## Finding the pressure that gives ZrO2 (P4_2/nmc) the minimum optical phonon frequency we want

Which pressure gives ZrO2 (P4_2/nmc) a minimum optical phonon frequency of 153 cm⁻¹, to within 2 cm⁻¹? We find out by calculating with PBEsol in VASP. Here the calculations cover 0, 5, 10, 15 and 20 GPa and no other settings.

We start at 0 GPa and get 118 cm⁻¹.

Starting at an end of the range, we get a value that is too low. That leaves one direction to search in. 10 GPa comes next and gives 152 cm⁻¹. We are within the tolerance now, so we can stop. In total it takes two runs.